## Search over pressure for a chosen lattice parameter c of Ti2VCu3 (P3m1)

The task is to find the pressure at which the lattice parameter c of Ti2VCu3 (P3m1) reaches 13.165 Å, within 0.008 Å. Each run is an LDA calculation in VASP 6.6.1. The set of permitted settings is limited to 0, 2, 4, 6 and 8 GPa.

The first run, at 0 GPa, gives 13.330 Å. The result is too high, and because pressure usually shortens the lattice parameters, the search moves to 4 GPa. This run gives 13.241 Å. The last two runs define a straight line that meets the target at about 7.4 GPa. The nearest possible setting, 8 GPa, yields 13.160 Å. The result matches the target 13.165 Å within the tolerance, so no further runs are needed.

All runs from the steps above are collected in the following table in chronological order.

```json
[
  {"pressure (GPa)": 0, "c (Å)": 13.330},
  {"pressure (GPa)": 4, "c (Å)": 13.241},
  {"pressure (GPa)": 8, "c (Å)": 13.160}
]
```